### Selecting among crystals that contain hafnium by band gap

Using LAK in VASP 6.6.1, the band gap was computed candidate by candidate to find, among 10 crystals that contain hafnium, one at 0.703 eV within 0.100 eV. The crystal structures had been relaxed with r2SCAN before these calculations.

The table below gives the known mean atomic mass of each candidate.

| candidate | mean atomic mass (u) |
|---|---|
| HfTaAlC (P-6m2) | 99.6 |
| HfS (WC type) | 105.3 |
| HfTi2Pb3S9 (Cmmm) | 79.0 |
| Ba3HfTi2O9 (Pmm2) | 55.3 |
| HfTiN2O (I4mm) | 54.1 |
| Zr2HfTiO8 (C222) | 44.7 |
| ZrHf2W3N6 (P3) | 90.3 |
| MgHf4ZnO10 (Amm2) | 60.2 |
| Hf3B2 (P4/mbm) | 111.4 |
| HfTa2C3 (Immm) | 96.1 |

Previous results on crystals that contain hafnium showed the mean atomic mass and the band gap mostly moving in opposite directions, those with a higher mean atomic mass having a smaller band gap. This guided the search.

The first candidate was HfTa2C3, with a calculated band gap of 0.000 eV. As the result was too low, HfTi2Pb3S9 followed, with a lower mean atomic mass of 79.0 u. It gave 0.485 eV. To raise the result, we selected MgHf4ZnO10, whose mean atomic mass of 60.2 u was lower, and obtained 5.017 eV. The interval from 60.2 u to 79.0 u in mean atomic mass was indicated by the results and the search rule as the location of the wanted crystal. No untried candidate lay within it, so the search was closed. The closest computed value was that of HfTi2Pb3S9, 0.485 eV.